This search finds the biaxial strain in the (001) plane for which the density of CaMnBiAs (I4/mmm) equals 6.44 g/cm³ within 0.02 g/cm³. Calculations: PBE, VASP. Calculations exist for 0, +1.5, +3 and +4.5 % and for no other settings.

First run: +4.5 %, giving 6.08 g/cm³. The value so far is too low. Since stretching a crystal usually lowers its density, the next setting is +3 %. It gives 6.19 g/cm³. From the last two runs, a straight line hits the target at roughly -0.4 %. At 0 %, the closest setting, the result is 6.43 g/cm³. The result meets the tolerance. We stop here.